Screening cadmium-doped crystals for a target change in volume per atom

The target is a change in volume per atom of 2.2 %, within 0.1 %. There are 10 cadmium-doped crystals to choose from. Each is calculated in turn with r2SCAN in the unnamed plane-wave code.

For each candidate, earlier calculations provide the distance to the site's neighbours. These values are given in the table.

| candidate | crystal structure | defect | mean distance to neighbours (Å) |
|---|---|---|---|
| In5CuSe8 | F-43m | Cd-doped, cell of 28 atoms | 2.7854 |
| AlGaAg2S4 | I-4 | Cd-doped, cell of 40 atoms | 2.5105 |
| Sc2AlInO6 | R3 | Cd-doped, cell of 40 atoms | 2.2200 |
| InAuPd2Sn | P3m1 | Cd-doped, cell of 30 atoms | 2.9131 |
| Mg2AlAgTe4 | I-42m | Cd-doped, cell of 40 atoms | 2.8150 |
| AlCo2Si2 | P-3m1 | Cd-doped, cell of 45 atoms | 2.4624 |
| Zn3N2 | Ia-3 | Cd-doped, cell of 40 atoms | 2.2793 |
| AlIn3N4 | P-43m | Cd-doped, cell of 32 atoms | 2.2429 |
| MgSe | zinc blende | Cd-doped, cell of 54 atoms | 2.6491 |
| GaAgSe2 | I-42d | Cd-doped, cell of 40 atoms | 2.6221 |

We choose candidates using a trend in earlier results for cadmium-doped crystals. In these, the change in volume per atom is mostly smaller when the distance to the site's neighbours is larger. Cd-doped AlIn3N4 is the first candidate. It gives 2.8 %. The value exceeds the target. Cd-doped AlCo2Si2, whose distance to the site's neighbours is larger at 2.4624 Å, is calculated next. It gives 1.4 %. Joining the last two results by a straight line points to a distance to the site's neighbours near 2.3370 Å. Cd-doped Zn3N2 is nearest among those left, with 2.2793 Å, and gives 1.7 %. This search closes without a result. The target is 2.2 %. The results so far place the wanted distance to the site's neighbours between 2.2429 Å and 2.2793 Å. No untried candidate has a value there. The best result was 1.7 %, for Cd-doped Zn3N2.